A target Debye temperature among crystals of four elements

Among 9 crystals of four elements, the aim is to find one whose Debye temperature equals 442.70 K to within 10.00 K. Candidates are calculated one after another with MACE-MPA-0 in MACE. The table below lists the mean nearest-neighbour distance of every candidate, taken from earlier calculations.

```
candidate           mean nearest-neighbour distance (Å)
BaGe2PbO6 (Fm-3m)                                  2.14
GaIn2BiO6 (R3)                                     2.10
ZrSi3Ge2N8 (Pm)                                    1.79
Cu3AgAu2Sn2 (Amm2)                                 2.80
Cd4SiSnO8 (P2/m)                                   2.06
Y2GaInS6 (P-6m2)                                   2.54
MgZnGa4O8 (F-43m)                                  2.00
Ba2RuSnO6 (Fm-3m)                                  2.23
La3Y3Ta2O14 (C2)                                   2.13
```

Among crystals of four elements, a larger mean nearest-neighbour distance mostly goes with a smaller value of Debye temperature, according to earlier results. The search makes use of this.

The calculation for BaGe2PbO6, taken first, yields 485.05 K.

Too high a value calls for a larger mean nearest-neighbour distance, so Y2GaInS6 (2.54 Å) follows. It gives 238.61 K.

A straight line through the last two results places the target at a mean nearest-neighbour distance of about 2.21 Å. Of the remaining candidates, Ba2RuSnO6 comes closest with 2.23 Å, and it gives 433.08 K.

This crystal matches the target 442.70 K, so the search stops here after three runs.